Finding a crystal with a wanted density among crystals that contain platinum

Using MACE-MPA-0 in MACE 0.3.16, I calculated the density for one candidate at a time, to find which of 11 crystals that contain platinum reaches 14.15 g/cm³ within 0.40 g/cm³.

Each candidate's mean atomic mass, known in advance, is given below:

\begin{tabular}{lrr}
\hline
candidate & structure & mean atomic mass (u) \\
\hline
Co2Ni2PdPt3 & P4mm & 115.86 \\
MnPtP & P-62m & 93.66 \\
FeNi2Pt & Imma & 92.08 \\
Ga2Pd3Pt3 & Fmmm & 130.49 \\
PtRh & P4/mmm & 149.00 \\
CoPtRuSi6 & Cmcm & 58.18 \\
NbPt2Mo & Pmm2 & 144.75 \\
Ni3PtSi4 & P2\_1 & 60.44 \\
DyPtBi & half-Heusler & 188.85 \\
LiPt8 & I4/mmm & 174.18 \\
CoPt3Si8 & Pmmm & 72.40 \\
\hline
\end{tabular}

The search was guided by a trend seen in earlier results for crystals that contain platinum, namely that a higher mean atomic mass mostly comes with a higher density.

The search began with MnPtP, which gave 10.76 g/cm³.

To bring the value up, the next crystal needed a higher mean atomic mass. I took NbPt2Mo, with 144.75 u, and the result was 15.21 g/cm³.

The last two results, taken on a straight line, point to a mean atomic mass of about 132.58 u. With 130.49 u, Ga2Pd3Pt3 comes nearest of the remaining candidates, and its result was 14.16 g/cm³.

That result identifies the crystal I was looking for, and no further candidates were examined.